### Finding the pressure that gives Li2O (antifluorite) a target minimum direct gap

At which pressure does the minimum direct gap of Li2O (antifluorite) reach 5.413 eV, within 0.030 eV? This is answered here by calculations with WC in Elk. These calculations start from structures that had already been relaxed with PBEsol. For reference, the available settings are 0, 2, 4 and 8 GPa, and no others.

The search starts at 0 GPa, with a result of 5.317 eV. Since the first run already used the outermost setting and fell short, only one side of the range is left to try. With 2 GPa, the value comes out at 5.488 eV. The search stops here with no setting found. The target of 5.413 eV falls between the results for the neighbouring settings 0 GPa and 2 GPa, but both miss the tolerance. The closest result is 5.488 eV, for 2 GPa. Between them, a straight line reaches the target at about 1.1 GPa.